Search over biaxial strain in its plane for a target minimum direct gap of Si3Ge3As2P4 (single layer)

The minimum direct gap of Si3Ge3As2P4 (single layer) was to be brought to 2.02 eV, within 0.02 eV, by choice of the biaxial strain in its plane. The runs used r2SCAN+D3(BJ) in GPAW. The crystal structures had been relaxed with PBEsol beforehand. Runs were possible only at the following settings: 0, +1, +2 and +4 %.

The run at 0 % came first and gave 2.13 eV. With the first run already at the end of the available settings and its result too high, only one side was left to search. The run at +1 % followed and gave 2.09 eV. The last two runs, joined by a straight line, met the target near +2.7 %. The next run used +2 %, as near as was available, and gave 2.02 eV. That met the target of 2.02 eV within the tolerance, so the search stopped.